The goal is to find, among 12 crystals that contain niobium, one with a minimum direct gap of 2.62 eV to within 0.09 eV. We compute the minimum direct gap candidate by candidate, using PBE in GPAW. Earlier calculations have the mean nearest-neighbour distance for all the candidates, listed below.

| candidate | structure | mean nearest-neighbour distance (Å) |
|---|---|---|
| Ta3NbO10 | Pmm2 | 1.938 |
| NbCu3S4 | P-43m | 2.341 |
| Na3NbO8 | I-42m | 1.764 |
| NbBO4 | I4_1/amd | 1.575 |
| YNbO4 | P2/c | 1.971 |
| NaNbSb2O6 | P4mm | 2.065 |
| NbVS5 | Pmn2_1 | 2.197 |
| NbAlSn2O6 | P4/mmm | 2.085 |
| NbGaC2 | R3m | 2.026 |
| Li2NbPS6 | R3 | 2.182 |
| Nb2O5 | P2/m | 1.920 |
| NbPb2SbO6 | Amm2 | 1.994 |

Earlier results for crystals that contain niobium show that those with a larger mean nearest-neighbour distance mostly have a smaller minimum direct gap, so we use that to choose.

Our first calculation is for Li2NbPS6, which comes to 1.14 eV. The result lies below the target. The next candidate therefore has a smaller mean nearest-neighbour distance, namely Nb2O5 at 1.920 Å, and gives 2.54 eV. This is the crystal that meets 2.62 eV, and we stop.